Which biaxial strain in the (001) plane brings the volume per atom of Pd2SiGe (Pmn2_1) to 15.14 Å³, within 0.02 Å³, can be answered with PBEsol calculations in Quantum ESPRESSO 7.5, and that is what was done here. Keep in mind that the available settings are limited to -0.75, 0, +0.75 and +1.5 %.

A first calculation at +0.75 % comes out at 15.30 Å³.

At this point the result is too high. We know that stretching a crystal usually gives it more volume, so the search moves to 0 %, and that run gives 15.19 Å³.

Since the value moved the right way but fell short, -0.75 % comes next and gives 15.08 Å³.

No available setting hits the target. The neighbouring settings -0.75 % and 0 % bracket 15.14 Å³, yet both miss it by more than the tolerance, with 0 % coming closest at 15.19 Å³. Interpolating linearly between them puts the target at roughly -0.34 %.